Among 8 crystals that contain zirconium, one with a density of states near the Fermi level of 0.39 states/eV per atom (tolerance 0.03 states/eV per atom) is sought. Each candidate is calculated separately, RPBE in SIESTA 5.4.2. The table lists the volume per atom of each candidate, taken from earlier calculations.

| candidate | volume per atom (Å³) |
|---|---|
| Zr2Cu (I4/mmm) | 20.0 |
| ZrWC (Ima2) | 13.7 |
| Zr2TiTaN4 (P4/mmm) | 11.4 |
| Zr2NiPt (P4/mmm) | 18.0 |
| ZrN (rock salt) | 12.4 |
| Cs2BaZrS4 (P-3m1) | 33.0 |
| ZrW2Mo (P2/m) | 17.5 |
| Zr6BiSb (P-6m2) | 23.4 |

Earlier results for crystals that contain zirconium show that those with a larger volume per atom mostly have a higher density of states near the Fermi level. This guides the choice of the next candidate.

The search starts at ZrW2Mo, which gives a density of states near the Fermi level of 0.82 states/eV per atom. The result is too high. Moving to a smaller volume per atom, Zr2TiTaN4 at 11.4 Å³ gives 0.41 states/eV per atom. This crystal is the one that was looked for, and the search ends.